Among 11 point defects in crystals that contain bismuth, one with a defect formation energy of 1.6 eV is sought. The tolerance is 0.1 eV. Candidates are calculated one after the other with PET-MAD-S 1.6+D3(BJ) in UPET.

For each candidate, the maximum shift of a host atom is known from previous calculations. The table collects these values.

| candidate | crystal structure | defect | max. shift of a host atom (Å) |
|---|---|---|---|
| Bi3SbTe6 | – | Te vacancy (site 5 of 6), sheet, cell of 19 atoms | 0.255 |
| BiSbTe2S | R3m | Te interstitial, cell of 36 atoms | 3.130 |
| BiSeI | Pnma | Se interstitial, cell of 25 atoms | 0.743 |
| BiSb3Te4Se2 | Pm | Bi-on-Sb antisite (site 1 of 3), cell of 30 atoms | 0.116 |
| BiSb3Te3Se3 | Pm | Bi interstitial, cell of 41 atoms | 2.543 |
| BiSbSe3 | R3m | Bi-on-Sb antisite, −0.5% biaxial strain in the (0001) plane, cell of 35 atoms | 0.096 |
| Bi2Se3 | Pnma | F interstitial, cell of 41 atoms | 0.317 |
| Bi3Sb3Te8Se | Cm | Sb-on-Bi antisite (site 2 of 3), cell of 30 atoms | 0.090 |
| SrBiS2F | – | F vacancy, sheet, cell of 19 atoms | 0.336 |
| Bi2Sb2Te5S | Cm | Sb vacancy (site 1 of 2), cell of 29 atoms | 0.205 |
| BiSb3Te5Se | R3m | Te vacancy (site 4 of 5), cell of 29 atoms | 0.321 |

Among point defects in crystals that contain bismuth, a larger maximum shift of a host atom mostly goes with a higher defect formation energy. Earlier results show this. The choice of candidate follows from it.

1. The Se interstitial in BiSeI is calculated first. Its defect formation energy is 1.4 eV.
2. Too low. The next pick is the Bi interstitial in BiSb3Te3Se3, whose maximum shift of a host atom is larger, at 2.543 Å. The result is 1.6 eV.

That is the crystal looked for. No further candidates are needed.